**A search over crystals that contain chlorine for a chosen value of density**

The question is which of 13 crystals that contain chlorine reaches a density of 6.3 g/cm³, within 0.2 g/cm³. We answer it by calculating one candidate after the other with PET-MAD-S 1.6 in UPET. Before any calculation, we already know the mean atomic mass of each candidate, as listed below.

```
candidate       structure  mean atomic mass (u)
NaAgCl2            P4/mmm                  50.4
RbK2BiCl6           Fm-3m                  58.5
K2TaCl6             Fm-3m                  52.4
Mg2AsCl               R3m                  39.7
KSr2AsCl2           P-6m2                  60.0
KAs4ClO6           P6/mmm                  39.2
Mg2PCl               P3m1                  28.8
HfBN2Cl             I-4m2                  50.6
BaSrCl2F2            R-3m                  55.6
Cs2TeCl6            Fm-3m                  67.3
K4PCl               P-6m2                  37.1
Sr2Pb2Bi2AsCl3         Cm                 118.9
Ag2BrCl            P4/nmm                  82.8
```

A useful guide comes from earlier results for crystals that contain chlorine. Those with a higher mean atomic mass mostly have a higher density, so we pick candidates with this in mind. The search opens with NaAgCl2. Its density is 3.8 g/cm³. Too low, then, and so the next candidate should have a higher mean atomic mass. We take Ag2BrCl (82.8 u) and find 6.0 g/cm³. This is too low, so we turn to a crystal with a higher mean atomic mass: Sr2Pb2Bi2AsCl3, whose mean atomic mass is 118.9 u. It gives 6.2 g/cm³. That is close enough to the target of 6.3 g/cm³, so this crystal is our answer.